The band gap of crystals of space group Pbcn: finding a suitable crystal

Among 10 crystals of space group Pbcn, we seek one whose band gap is 5.43 eV, to within 0.04 eV. Each candidate is calculated in turn with PBEsol, using GPAW.

We have at our disposal the mean atomic mass of each candidate, listed in the table below.

```
candidate  mean atomic mass (u)
Fe2N                         42
Mo2C                         68
SiO2                         20
Os2Si3                       93
Ru2Si3                       57
In2O3                        56
ZrS2                         52
W2C                         127
PbSe2                       122
Ta2C                        125
```

For crystals of space group Pbcn, earlier results indicate that the band gap is mostly smaller where the mean atomic mass is higher. The choice of candidate is guided accordingly.

For Mo2C, the first candidate, the band gap is found to be 0.00 eV. Since the value is too low, the next candidate should have a lower mean atomic mass. We choose SiO2 (20 u), which gives 5.42 eV. The value is within the tolerance of the target, and this crystal is the one sought.